A target effective electron mass among crystals of four elements

Calculations with GLLB-SC in GPAW 26.7.0 are used to find which of 12 crystals of four elements has an effective electron mass of 0.124 mₑ. Candidates are taken one by one, and a deviation of up to 0.020 mₑ is accepted. The structures were relaxed with a different method, r2SCAN+rVV10, before these calculations. The minimum direct gap of each candidate is known from earlier calculations:

```json
[
  {"candidate": "Ge3SnTeSe3", "structure": "Pm", "minimum direct gap (eV)": 1.11},
  {"candidate": "ScGeBi3Se7", "structure": "P3m1", "minimum direct gap (eV)": 1.29},
  {"candidate": "HfSn2Se3S3", "structure": "Cm", "minimum direct gap (eV)": 1.53},
  {"candidate": "GeSnSeS", "structure": "Pm", "minimum direct gap (eV)": 1.46},
  {"candidate": "ScGe2SbTe5", "structure": "P3m1", "minimum direct gap (eV)": 0.78},
  {"candidate": "GeBiSbTe4", "structure": "C2/m", "minimum direct gap (eV)": 0.86},
  {"candidate": "Ge2Sn2Te3Se", "structure": "Pm", "minimum direct gap (eV)": 0.90},
  {"candidate": "ScGeBi3S7", "structure": "P3m1", "minimum direct gap (eV)": 1.71},
  {"candidate": "GeBi3SbTe7", "structure": "P3m1", "minimum direct gap (eV)": 0.91},
  {"candidate": "ScGeBi3Te7", "structure": "P3m1", "minimum direct gap (eV)": 1.39},
  {"candidate": "SnPbSeS", "structure": "Amm2", "minimum direct gap (eV)": 1.41},
  {"candidate": "Bi3SbTe5Se", "structure": "Cm", "minimum direct gap (eV)": 0.73}
]
```

For crystals of four elements, earlier results show that the effective electron mass is mostly larger where the minimum direct gap is larger. This helps in choosing which candidate to try.

For a start, Ge2Sn2Te3Se is taken. Its effective electron mass is 0.211 mₑ. The result is above the target. A crystal with a smaller minimum direct gap is next, ScGe2SbTe5 at 0.78 eV, and it gives 0.666 mₑ. For ScGe2SbTe5 the value went the wrong way, contrary to the rule of thumb. The minimum direct gap alone does not decide the outcome, and the search continues. Since the value is too high, Bi3SbTe5Se is chosen next for its smaller minimum direct gap, 0.73 eV. It gives 0.144 mₑ. That settles it: this is the crystal that was looked for.